This section asks which share of H replaced by O gives ZrH2 (fluorite) a mean nearest-neighbour distance of 2.209 Å, within 0.003 Å. Each run is a PBE calculation in GPAW. The choice is restricted to the settings 0, 12.5, 50, 75 and 100 %, since runs are possible at these values only.

At 75 %, the starting point, the result is 2.201 Å. That falls short of the target, but with one point we cannot say which way to move. A run at 50 % gives 2.175 Å. That step led away from the target. Trying 100 %, on the opposite side, gives 2.209 Å. The result falls within the tolerance, which completes the search in three runs.